I ask at which biaxial strain in the (0001) plane the band gap of MoSe2 (P6_3/mmc) reaches 1.04 eV, within 0.01 eV, and answer this with r2SCAN+D3(BJ) calculations in the unnamed code. The settings available to me were -1.5, -0.75, 0, +0.75 and +1.5 %, and I have no results in between.

My first run, at 0 %, gives 0.98 eV. This is too low, and a single run does not show which direction to take, so I run a second calculation at -1.5 %. It gives 1.04 eV. This is close enough to 1.04 eV to meet the tolerance, and I stopped there.